**Matching a wanted bulk modulus within crystals that contain tin**

Candidates: 9 crystals that contain tin. Target bulk modulus: 151.62 GPa, within 6.00 GPa. Method: MACE-MPA-0+D3(BJ) in MACE, one candidate at a time. Known values of the mean nearest-neighbour distance, from earlier calculations, are as follows:

\begin{tabular}{lr}
\hline
candidate & mean nearest-neighbour distance (Å) \\
\hline
Ba2TiSnO6 (Fm-3m) & 2.17 \\
Si2GeSnO8 (Pmmm) & 1.85 \\
Ba3HfSn2O9 (P-3m1) & 2.25 \\
HfGe2SnO8 (I-4) & 1.84 \\
Ca2TiSnO6 (Fm-3m) & 2.11 \\
Sr2TiSnO6 (Fm-3m) & 2.13 \\
MoSnS4 (P-6m2) & 2.51 \\
TiSnSe2S2 (P3m1) & 2.54 \\
ZrHfSn2O8 (Cmm2) & 2.08 \\
\hline
\end{tabular}

Among crystals that contain tin, a larger mean nearest-neighbour distance mostly goes with a lower bulk modulus. Earlier results show this. The choice of candidate follows it. The opening candidate, Sr2TiSnO6, yields 162.43 GPa. The value lies above the target. A candidate with a larger mean nearest-neighbour distance is needed. Ba2TiSnO6, at 2.17 Å, gives 154.70 GPa. This crystal meets the target of 151.62 GPa. The search stops.